The pressure is varied until the mean nearest-neighbour distance of Ta2NbRu4W (P4mm) comes to 2.683 Å, within 0.001 Å. The runs use PET-MAD-S 1.6 in UPET 0.3.1. The search is limited to the settings 0, 2, 4 and 8 GPa, since runs are possible there and nowhere else.

The first run, at 0 GPa, gives 2.707 Å. The current result is too high, and pressure usually brings the atoms closer together. The search therefore continues with 2 GPa, which gives 2.701 Å.

Drawing a straight line through the last two results puts the target near 8.0 GPa. The next run is at 8 GPa, the nearest setting available, and gives 2.683 Å. This result is close enough to the target, so no further run is needed.

The runs above are gathered in one table, in the order of calculation.

| pressure (GPa) | mean nearest-neighbour distance (Å) |
|---|---|
| 0 | 2.707 |
| 2 | 2.701 |
| 8 | 2.683 |